# Choosing the pressure that gives Re7Mo3 (P3m1) a wanted lattice parameter a

At which pressure does the lattice parameter a of Re7Mo3 (P3m1) come to 2.7585 Å, within 0.0010 Å? This is answered with calculations in SevenNet, using SevenNet-l3i5. We can run calculations at the following settings only: 0, 2.5, 5, 7.5 and 10 GPa.

At 0 GPa, the first run gives 2.7794 Å. The last value was too high. It is known that pressure usually shortens the lattice parameters. We therefore try 5 GPa. With this setting the result is 2.7652 Å. The last two runs define a straight line. That line meets the target at about 7.4 GPa. The next run is at the nearest available setting, 7.5 GPa, and gives 2.7590 Å. This value is close enough to 2.7585 Å. The search ends after three runs.